**Reaching a wanted density in NiGe (Pnma) by adjusting the strain along [001] under uniaxial stress**

We now ask at which strain along [001] under uniaxial stress the density of NiGe (Pnma) reaches 8.308 g/cm³, to within 0.006 g/cm³, and we answer this with calculations using HSE06 in the unnamed code. The only settings at which we can run the calculation are -2, -1, 0, +1 and +2 %.

Our first run is made at 0 % and returns 8.274 g/cm³. So far the result is too low. Physics tells us that stretching a crystal usually lowers its density, and following that hint we move to -2 %, where the value comes out at 8.335 g/cm³.

The straight line through the two most recent runs crosses the target at about -1.1 %. Taking the closest available setting, -1 %, we find 8.304 g/cm³. At -1 % we have 8.304 g/cm³, close enough to 8.308 g/cm³, and the search is complete after three runs.